Screening crystals of space group C2 by effective hole mass

Which of 11 crystals of space group C2 has an effective hole mass of 1.3 mₑ, within 0.1 mₑ? The effective hole mass is calculated with r2SCAN in GPAW for one candidate at a time. For each candidate, earlier calculations give the minimum direct gap shown in the table.

```
candidate     minimum direct gap (eV)
Ga3In5Te8                        0.67
TiGeSn2Se4S4                     1.35
Zr3Si3N8                         1.95
TiSn3Se2S6                       0.51
Zn4Hg2Te4SeS                     0.70
Al2In4Sb3As3                     0.63
Si3GeO8                          5.63
Sc3Al2InN6                       2.17
Ta2Pb3O8                         3.59
Cd4P6ICl                         1.84
Ge3SnO7                          2.49
```

Among crystals of space group C2, a larger minimum direct gap has mostly gone with a larger effective hole mass in earlier results, and this guides the search. First comes Sc3Al2InN6, with an effective hole mass of 0.5 mₑ. The value falls short, so the choice falls on a larger minimum direct gap: Ta2Pb3O8 (3.59 eV) yields 1.3 mₑ. The crystal thus meets the target within the tolerance, and the search ended.